Our goal here is a lattice parameter a of 6.108 Å for Ge3Sn3N8 (Imm2), within 0.008 Å. We vary the share of Ge replaced by Si and calculate each setting with PBEsol in VASP. The runs are limited to 0, 33.3, 66.7 and 100 %, and nothing in between.

At 100 %, our first calculation gives 5.934 Å. Starting at an end of the range, we get a value that is too low. That leaves one direction to search in. 33.3 % comes next and gives 6.045 Å.

The value moves toward the target without reaching it. We step further to 0 % and get 6.103 Å. We are within the tolerance now, so we can stop. In total it takes three runs.